Finding the strain along [001] under uniaxial stress that gives NiSe (P4_2/mmc) a target maximum zone-centre phonon frequency without LO shift

For NiSe (P4_2/mmc), the goal is a maximum zone-centre phonon frequency without LO shift of 308.11 cm⁻¹ within 0.40 cm⁻¹, and r2SCAN calculations in VASP are used to find the strain along [001] under uniaxial stress that achieves it. Because the runs could be performed only at -3, -1.5, 0, +1.5 and +3 %, the search for the wanted value is restricted to these settings.

At -3 %, the initial run gives 316.77 cm⁻¹. With the first run at a limit of the range and its value too high, the search could move in one direction only. It turned next to -1.5 %, and the result was 315.46 cm⁻¹.

The direction was right, the distance not yet sufficient, so the next run at +1.5 % gives 313.40 cm⁻¹. Since the last change was in the right direction but too small, we go further to +3 % and obtain 308.24 cm⁻¹. This lies within the tolerance, so the search ends here.